Determination of the biaxial strain in its plane at which Bi5SbS9 (single layer) reaches a specified film height

This entry records the search for the biaxial strain in its plane at which the film height of Bi5SbS9 (single layer) reaches 6.47 Å, within 0.01 Å. Each run is a PET-OMAD-S calculation performed in UPET. Calculations are available only at the following settings: 0, +1, +2 and +3 %.

The initial setting is 0 %, and the corresponding result is 6.56 Å. At the extreme setting used first, the value was too high. This leaves only the settings on one side to be tried. The run at +2 % gives 6.39 Å. From the last two runs, a linear estimate puts the target at about +1.1 %. Of the settings available, +1 % lies closest, and there the result is 6.47 Å. The result is within the tolerance, so no further run is needed. In total, three runs were made.